### Finding the share of S replaced by Cl that gives MgZnCd2S4 (Pm) its wanted maximum gap near the Fermi level

Which share of S replaced by Cl gives MgZnCd2S4 (Pm) a maximum gap near the Fermi level of 0.63 eV, within 0.05 eV, is the question here, and calculations with PBE in VASP 6.6.1 settle it. A prior relaxation with r2SCAN supplies the crystal structures for these calculations. Only the settings 0, 6.25, 12.5 and 25 % enter the calculations, so the answer must come from among them.

The first run, at 0 %, gives 1.72 eV. With the first run at the edge of the range and its value too high, every remaining candidate lies on one side. The search turns to 6.25 % and obtains 1.66 eV. A further step in the same direction, to 25 %, follows and gives 0.66 eV. This is within the tolerance of the target value, so the search ends.